This search finds the biaxial strain in the (100) plane that brings the strain normal to the plane of In2Au2S3O3 (C2) to 2.11 %, with a tolerance of 0.20 %. All runs were done with PBEsol in Quantum ESPRESSO. Only the settings -2, -1, +1 and +2 % can be used here, so any value in between has to be judged from these runs.

We start at +2 %. This gives -2.10 %. At this point the result is too low. It is known that a crystal that is stretched in a plane usually gets thinner across it. Following that, the next run uses -1 %, and the value there is 1.07 %.

The last two runs suggest, by a straight line, a setting of about -2.0 %. At -2 %, the closest available, the result is 2.17 %. That meets the target within the tolerance, which ends the search after three runs.